The target is a density of states near the Fermi level of 0.90 states/eV per atom for Fe4CoNi4Pt (Pm). A deviation of up to 0.01 states/eV per atom is acceptable. We change the biaxial strain in the (001) plane and calculate with PBE in GPAW 26.7.0. Only the following settings can be chosen for a run: 0, +1.5, +3 and +4.5 %.

The first run is at 0 %. It gives 0.77 states/eV per atom.
A result that is too low at the outermost setting leaves only one direction open. The subsequent run therefore used +3 %, for which the value was 0.90 states/eV per atom.
That is what we wanted. The target of 0.90 states/eV per atom is reached within the tolerance, and the search ends after two runs.